Control of the density of NaLuO2 (I4_1/amd) by the biaxial strain in the (001) plane

To find where the density of NaLuO2 (I4_1/amd) equals 7.235 g/cm³ within 0.009 g/cm³, we vary the biaxial strain in the (001) plane and calculate each setting with PET-OMat-S in UPET. We compute this quantity only at 0, +0.75, +1.5 and +2.25 %.

We start at 0 % and obtain 7.407 g/cm³.

So far the value is too high. The known trend that stretching a crystal usually lowers its density points toward +0.75 %, and the run there produces 7.353 g/cm³.

The straight line through the two most recent points crosses the target at roughly +2.39 %. Running at +2.25 %, as close as the settings allow, gives 7.233 g/cm³.

This result lies within the tolerance, and the search ends.